To find which of 12 crystals of three elements reaches an elastic constant C11 of 326 GPa (within 10 GPa), candidates were run one by one with PET-MAD-S 1.6 in UPET 0.3.1.

Known values of the mean nearest-neighbour distance, from earlier calculations, are as follows.

```
candidate          mean nearest-neighbour distance (Å)
Ru3SiGe4 (P3m1)                                  2.416
TaNbRu2 (P4/mmm)                                 2.713
AlSbP2 (R3m)                                     2.425
Mo2P2O (R-3m)                                    2.097
ZrSiO (P4/nmm)                                   2.242
W2MoN3 (R3)                                      1.974
SrHfS3 (P3m1)                                    2.647
Al2In3Ag3 (P-6m2)                                2.854
Zn3CdS4 (P3m1)                                   2.355
In5AsN4 (R3m)                                    2.199
GaInBi2 (R-3m)                                   3.012
TaSi7C8 (R3m)                                    1.898
```

Among crystals of three elements, a larger mean nearest-neighbour distance has mostly gone with a lower elastic constant C11 in earlier results, and the search uses this as a guide.

1. Run 1: Al2In3Ag3, with 51 GPa.
2. That is too low, so a crystal with a smaller mean nearest-neighbour distance is next: Mo2P2O, with a mean nearest-neighbour distance of 2.097 Å. It gives 183 GPa.
3. Since the result falls short, TaSi7C8 is chosen for its smaller mean nearest-neighbour distance of 1.898 Å. Result: 442 GPa.
4. The next choice follows a straight line through the last two results, which reaches the target at a mean nearest-neighbour distance near 1.987 Å. Nearest remaining is W2MoN3 (1.974 Å), with 322 GPa.

Target of 326 GPa met. This crystal is the one the search was after.